This section describes a search: at which biaxial strain in the (001) plane does the minimum direct gap of Si (diamond) come to 2.67 eV, within 0.01 eV? The calculations were done with r2SCAN, using VASP. Only the settings -2.25, -1.5, -0.75 and 0 % can be computed, and the search is restricted to these values.

At 0 %, the first calculation gives 2.76 eV. Because the first run already sat at the end of the range and came out too high, every remaining setting lies on one side of it. We therefore continued with −0.75 % and obtained 2.71 eV.

A linear estimate from the last two runs puts the target near −1.35 %. We run at −1.5 %, the closest setting available, and get 2.67 eV. Since this is within the tolerance, we stop here.

The following table gathers the runs described so far, in the sequence in which they were made.

```json
[
  {"strain (%)": 0, "minimum direct gap (eV)": 2.76},
  {"strain (%)": -0.75, "minimum direct gap (eV)": 2.71},
  {"strain (%)": -1.5, "minimum direct gap (eV)": 2.67}
]
```